The task is to determine the strain along [100] under uniaxial stress at which the effective hole mass of Al2SiO5 (P-1) reaches 2.491 mₑ, within 0.009 mₑ. This is addressed by calculations with PBEsol in VASP 6.6.1. Calculations are available only at the following settings: -2.4, -1.6, -0.8 and 0 %.

An initial run is made at 0 % and gives 2.392 mₑ. With the first run at the limit of the range giving too low a value, the remaining settings all lie on one side of it. Of these, −0.8 % is taken next. The result is 2.428 mₑ. Using a linear estimate from the last two runs, the target lies at about −2.20 %. The nearest available setting, −2.4 %, gives 2.563 mₑ. From a straight line through the previous two points, the target should be reached at roughly −1.55 %. The next run, at −1.6 %, gives 2.491 mₑ. This meets the tolerance, and the search is complete after four runs.